Calculations with r2SCAN in GPAW are used to track down the thickness of a film with (0001) faces at which the minimum direct gap of GeO2 (P3_221) comes to 3.5 eV, allowing a margin of 0.1 eV. Runs are available at 5.7, 7.6, 9.5 and 11.4 Å and at no other settings.

A first calculation at 5.7 Å yields 2.8 eV. The search began at the edge of the range, where the result turned out too low. That narrowed the options to settings on one side only, and the following run, with 7.6 Å, gives 3.5 eV. The result sits close enough to the target to count as a hit, and the search finishes after two runs.